**A crystal with a given density among crystals that contain zinc**

Target: a density of 10.0 g/cm³, within 0.1 g/cm³. Candidates: 11 crystals that contain zinc. Each is calculated with r2SCAN+rVV10 in the unnamed code, one at a time. The table below gives the known mean atomic mass for each candidate.

| candidate | mean atomic mass (u) |
|---|---|
| MgZn5Te3Se3 (P3m1) | 81 |
| ZnSnO2 (P2_1/m) | 54 |
| ZnPb2Br6 (I4/mmm) | 107 |
| MgZnO2 (P-4m2) | 30 |
| ZnS (wurtzite) | 49 |
| MgZn2Si3N6 (Cm) | 27 |
| Zn2HgSe3 (P1) | 95 |
| ZrTiZn2O6 (R3) | 37 |
| Zn2AsBr (R3m) | 71 |
| ZnBi2 (I4/mmm) | 161 |
| Zn2AlAgTe4 (I-42m) | 97 |

The choice is guided by earlier results for crystals that contain zinc. In these, the density is mostly higher where the mean atomic mass is higher. ZnPb2Br6 is calculated first. The density is 6.3 g/cm³. The result falls short of the target. We move to ZnBi2, with a higher mean atomic mass of 161 u, and get 10.0 g/cm³. This crystal matches the target. No further candidates are needed.